We want to find the share of Sr replaced by Ba that brings the volume per atom of Sr2BrN (R-3m) to 24.94 Å³, within 0.20 Å³. The volume per atom is calculated with PBEsol, using VASP. Only the settings 0, 25, 50, 75 and 100 % can be used for the calculations.

Starting at 50 %, the calculation gives 26.25 Å³. Since the result is too high and the direction is not known from a single run, we try 0 %. This gives 23.87 Å³. A linear estimate from the last two runs puts the target at about 22 %. We run the nearest available setting, 25 %, and get 24.98 Å³. With this result inside the tolerance, the search for 24.94 Å³ is complete after three runs.